# The net spin moment per atom of crystals of space group P4mm and the search for a match

Among 13 crystals of space group P4mm, we seek one whose net spin moment per atom is 1.9 μB, within 0.1 μB. Calculations with PBEsol in CP2K 2026.2 check the candidates one at a time. For each candidate, the density of states near the Fermi level comes from earlier calculations. They are listed here.

```
candidate   DOS within 0.2 eV of the Fermi level (states/eV per atom)
Al5CoNi3Cu                                                      0.397
AlFeCoNi                                                        0.782
MnFeNiPt                                                        1.180
CdFeNiPb                                                        0.809
Ba2VPN4                                                         0.243
BaYCrCuO5                                                       0.287
MnCdCoSi                                                        0.387
KLaTaFeO6                                                       0.302
Fe6CoNi2Pt                                                      0.803
Al2CoAg                                                         0.416
CdFeIrPb                                                        0.816
Al3CoNiCu                                                       0.309
BaYCuRuO5                                                       0.417
```

For crystals of space group P4mm, earlier results point one way. When the density of states near the Fermi level is higher, the net spin moment per atom is mostly larger too. That helps decide which candidate to try. The search begins with BaYCrCuO5. The calculation gives 0.3 μB. Too low. CdFeIrPb has a higher density of states near the Fermi level, namely 0.816 states/eV per atom, so it comes next. It gives 0.7 μB. To bring the value up, we need a higher density of states near the Fermi level. MnFeNiPt has 1.180 states/eV per atom and gives 1.9 μB. So the search has found its crystal. It took three runs.